Calculations with MACE-MPA-0, run in MACE 0.3.16, were used to find the biaxial strain in the (001) plane that brings the density of ZnGa4Ni (C2/m) to 6.574 g/cm³, allowing a deviation of 0.006 g/cm³. Calculations for this entry are available only at -2.25, -1.5, -0.75 and 0 %.

A first calculation at -1.5 % returns 6.663 g/cm³. Given that stretching a crystal usually lowers its density, a result that is too high calls for a move toward -0.75 %. The run there gives 6.620 g/cm³. Taking a straight line through the previous two runs, the target falls at about +0.05 %, and the closest setting that can be used, 0 %, produces 6.572 g/cm³. The result lies within the allowed deviation from the target, so the search ends after three runs.

The following table gathers all of these runs in the order in which they were carried out.

| strain (%) | density (g/cm³) |
|---|---|
| -1.5 | 6.663 |
| -0.75 | 6.620 |
| 0 | 6.572 |